Among 13 crystals of two elements, the one with an effective hole mass of 2.01 mₑ, within 0.06 mₑ, was sought. The effective hole mass was calculated for one candidate at a time at the rev-vdW-DF2 level with CP2K 2026.2. Earlier calculations provide the band gap for every candidate. These values are given below.

```
candidate  structure  band gap (eV)
NaN3            C2/m            4.0
CaF2        fluorite            7.0
Si3Ge7           R3m            0.3
HfS2        P4_2/nmc            0.7
BP          wurtzite            1.1
BaSe3         P4/mbm            0.8
TiO2        I4_1/amd            2.0
SiC         wurtzite            2.4
HfO2        I4_1/amd            4.4
WS3          P-42_1m            0.7
BrF3          Cmc2_1            1.9
CaO        rock salt            3.7
RbI        rock salt            3.6
```

Earlier results for crystals of two elements show that those with a larger band gap mostly have a larger effective hole mass. This trend was used to guide the choice of candidates.

The first candidate was Si3Ge7, for which an effective hole mass of 0.06 mₑ was obtained. This result is too low, so a crystal with a larger band gap was chosen next: CaF2, whose band gap is 7.0 eV. It gave 1.98 mₑ. This crystal matches the target of 2.01 mₑ within the tolerance and was accordingly taken as the result of the search.